We wish to determine the biaxial strain in the (001) plane for which HfSi5N8 (I-4) has a volume per atom of 10.47 Å³, allowing a tolerance of 0.01 Å³. Each trial is a calculation with PBEsol, carried out in VASP. The search is restricted to the settings at which runs can be performed, namely 0, +1, +2 and +3 %.

We begin at +3 %, which yields 10.63 Å³. As the value found so far is too high and stretching a crystal usually gives it more volume, the search continues with +2 %. The result at this setting is 10.58 Å³. A linear estimate from the last two results places the target near -0.2 %. We therefore run at 0 %, the nearest setting available, and obtain 10.47 Å³. The result therefore meets the target within the tolerance. In total, three runs were needed.

For reference, the table below lists every run described above, in the order in which it was made.

```
strain (%)  volume per atom (Å³)
3                          10.63
2                          10.58
0                          10.47
```